One candidate at a time, calculations with PBE in VASP determine the density until one of 16 crystals of the WC type gives 7.9 g/cm³ within 0.5 g/cm³. The table below gives the known mean atomic mass for all candidates.

\begin{tabular}{lr}
\hline
candidate & mean atomic mass (u) \\
\hline
ZnRe & 125.8 \\
MgO & 20.2 \\
TiTa & 114.4 \\
CaLi & 23.5 \\
MgS & 28.2 \\
RbCu & 74.5 \\
InOs & 152.5 \\
SiGe & 50.4 \\
LuSc & 110.0 \\
KI & 83.0 \\
MgSe & 51.6 \\
LiMo & 51.4 \\
KNb & 66.0 \\
BeSb & 65.4 \\
NbAs & 83.9 \\
BiSb & 165.4 \\
\hline
\end{tabular}

For crystals of the WC type, earlier results link a higher mean atomic mass to a higher density in most cases. The choice of the next candidate follows this trend. BeSb comes first and gives 5.5 g/cm³. The value is too low, so NbAs, with a higher mean atomic mass of 83.9 u, comes next and gives 7.8 g/cm³. NbAs meets the target with 7.8 g/cm³, after two runs.